The question here is the pressure at which WSnO5 (I4mm) attains a density of 5.049 g/cm³, within 0.030 g/cm³, and it is answered by calculations with SevenNet-l3i5 in SevenNet 0.13.0. Runs could be performed at 0, 3, 6 and 9 GPa and at no other settings.

The search begins at 0 GPa, which gives 4.714 g/cm³. Here the value was too low, and pressure raises the density. The next setting chosen on that basis was 3 GPa, giving 4.868 g/cm³. A straight line through the last two runs reaches the target at about 6.5 GPa. The nearest available setting is 6 GPa, which gives 5.031 g/cm³. The result falls within the tolerance, which concluded the search.